# Finding the strain along [010] under uniaxial stress that gives Rb2Se3 (Cmc2_1) the wanted minimum direct gap

At which strain along [010] under uniaxial stress does the minimum direct gap of Rb2Se3 (Cmc2_1) come to 1.67 eV, within 0.01 eV? Calculations with GLLB-SC in GPAW 26.7.0 answer this. All calculations used structures that had been relaxed beforehand with PBEsol. Calculations can be run only at the following settings: -2.25, -1.5, -0.75 and 0 %.

We start at 0 %, which gives 1.73 eV. The starting setting sat at the edge of what is available, and the value it produced is too high. That leaves only settings on one side. Running -0.75 % next gives 1.70 eV.

From the last two runs, a linear estimate places the target near -1.50 %. The run at -1.5 %, the nearest available setting, gives 1.67 eV. This is within the tolerance, so the search ends here after three runs.

The runs discussed so far are summarized below, in the sequence in which they were performed.

| strain (%) | minimum direct gap (eV) |
|---|---|
| 0 | 1.73 |
| -0.75 | 1.70 |
| -1.5 | 1.67 |